Using PET-MAD-S 1.6 in UPET 0.3.1, we calculated the elastic constant C44 for one candidate at a time in order to find which of 12 crystals of space group P-6 reaches 74.29 GPa within 6.00 GPa. Prior calculations have established the volume per atom of all the candidates, and we summarise them as follows.

```
candidate   volume per atom (Å³)
Ge3Sn3P5N3                 20.33
Ge3Sn3P6N2                 23.08
Ga2Pt6Ge                   15.41
TaNbVN3                    10.75
Ca3Ag3SbP2                 21.54
La2Br3F3                   21.99
SrZrZn6Ge3                 17.91
TaNb2V3N6                  10.54
Ta5VN6                     11.13
ZrWN2                      11.77
Hf3Ru3As2P                 15.67
Ge3Sn3N8                   14.33
```

In previous work on crystals of space group P-6, crystals with a larger volume per atom were found for the most part to have a lower elastic constant C44. This observation informed the order in which candidates were examined. Ta5VN6 was calculated first, with an elastic constant C44 of 172.29 GPa. The result lies above the target. The next candidate, SrZrZn6Ge3, has a larger volume per atom (17.91 Å³) and gave 41.35 GPa. Joining the last two results by a straight line gives a volume per atom of approximately 16.20 Å³ for the target. The candidate nearest to this, Hf3Ru3As2P (15.67 Å³), returned 75.62 GPa. As the value lies within the tolerance, this is the crystal sought, found after three runs.